**Tuning the band gap of SiO2 (P3_121) by biaxial strain in the (0001) plane**

The question addressed is which biaxial strain in the (0001) plane gives SiO2 (P3_121) a band gap of 5.61 eV to within 0.01 eV. The answer comes from a series of LDA calculations in VASP 6.6.1. No runs can be made between the listed settings, which are 0, +1.2, +2.4 and +3.6 %.

A first calculation at 0 % yields 5.76 eV. With the starting setting at the edge of what is available and its result above the target, the search can only proceed in one direction. It moves to +2.4 %, where the calculation returns 5.62 eV. The value is close enough to the target, and the workflow ends the search at this point.